Target: a density of 6.9 g/cm³, within 0.1 g/cm³, among 9 crystals of space group P2/m that contain sulfur. Candidates are computed in turn with PBE in VASP.

The mean atomic mass of each candidate is already known:

| candidate | mean atomic mass (u) |
|---|---|
| NaW2S4 | 74.13 |
| GaHgS2Cl | 73.98 |
| Pb4TeSeS2 | 137.44 |
| Na2LiSb3S6 | 50.88 |
| Sn4Te2SeS | 105.13 |
| ZrCrAgS4 | 54.19 |
| Pb6SeS5 | 123.54 |
| Cr2CuS4 | 42.25 |
| MgSnPb4Se4S2 | 112.65 |

Since a higher mean atomic mass has mostly meant a higher density for crystals of space group P2/m that contain sulfur in earlier results, the next candidate is picked by its mean atomic mass.

First up is ZrCrAgS4, at 4.3 g/cm³.

To go up, the next choice is Pb6SeS5, whose mean atomic mass of 123.54 u is higher. It gives 7.4 g/cm³.

Linear estimate: a mean atomic mass of about 112.35 u. Nearest remaining candidate MgSnPb4Se4S2 (112.65 u), result 6.9 g/cm³.

This crystal fits the target, so the search stops here.